To establish the biaxial strain in the (0001) plane at which the mean nearest-neighbour distance of B2PN (R3m) equaled 1.710 Å to within 0.001 Å, a series of GFN1-xTB calculations was run in tblite. Only the settings -2, -1, 0, +1 and +2 % were available for the calculations.

We started at -2 % and obtained 1.685 Å.
The result was too low, so the next setting was taken on the side indicated by the relation that stretching a crystal usually moves its atoms apart. -1 % was then calculated, giving 1.691 Å.
Drawing a straight line through the last two points gave an estimate of about +2.2 %. The nearest available setting was +2 %, which gave 1.711 Å.
With this value within the tolerance, the search ended.

All runs described above are listed below in the order in which they were carried out.

| strain (%) | mean nearest-neighbour distance (Å) |
|---|---|
| -2 | 1.685 |
| -1 | 1.691 |
| 2 | 1.711 |